The question is which biaxial strain in the (0001) plane gives Al5GaAs3P3 (P3m1) an in-plane stress of -2.1 GPa, to within 0.4 GPa. I answered it with r2SCAN calculations in the unnamed code. Runs are only available at -2, -1, +1 and +2 %.

Starting at +2 %: 3.5 GPa. Since more stretching needs more tensile stress and the value so far is too high, +1 % is the next setting to try. It gives 1.8 GPa. Drawing a straight line through the last two results gives about -1.3 %. At -1 %, the closest setting, the result is -1.9 GPa. This is within the tolerance, and the search is done.